## Thickness of a film with (110) faces as a handle on the mean nearest-neighbour distance of BaTe (rock salt)

We look for the thickness of a film with (110) faces that gives BaTe (rock salt) a mean nearest-neighbour distance of 3.4368 Å, within 0.0070 Å, using PBE calculations in SIESTA. You may choose from 4.9, 9.8, 14.7 and 19.7 Å, and no other settings are possible.

Starting at 9.8 Å, the result is 3.3995 Å.

This is too low, and a single run does not show which way to go, so a second run is made at 4.9 Å. It gives 3.3267 Å.

The last step went the wrong way, so the next run is at 14.7 Å, on the other side. It gives 3.4400 Å.

The target of 3.4368 Å is now met within the tolerance, and the search is complete.